The question is at which pressure the density of VW3Si4Ge4 (Imm2) reaches 10.08 g/cm³, within 0.02 g/cm³. Calculations with SevenNet-0 in SevenNet answer it. Each run must use one of the settings 0, 2.5, 5 and 7.5 GPa.

Starting at 0 GPa gives a value of 9.71 g/cm³. The result up to now is too low. The relevant fact is that pressure raises the density. This points toward 5 GPa. At 5 GPa the value is 9.97 g/cm³. A linear estimate from the last two runs puts the target near 7.1 GPa. The run is made at 7.5 GPa, the closest setting. The result is 10.09 g/cm³. This is close enough to the target. No further runs are needed.